This section determines, by calculation with PET-MAD-S 1.6 in UPET 0.3.1, the strain along [110] under uniaxial stress that gives Hg2Pt (P4/mmm) a mean nearest-neighbour distance of 2.7978 Å to within 0.0006 Å. At settings other than -3, -1.5, 0, +1.5 and +3 %, no runs could be done.

A first run is made at 0 %. It gives 2.8003 Å.

It is known that stretching a crystal usually moves its atoms apart. With the current value too high, the search therefore moves to -1.5 %, where the result is 2.7974 Å.

The value 2.7974 Å, obtained at -1.5 %, meets the target after two runs.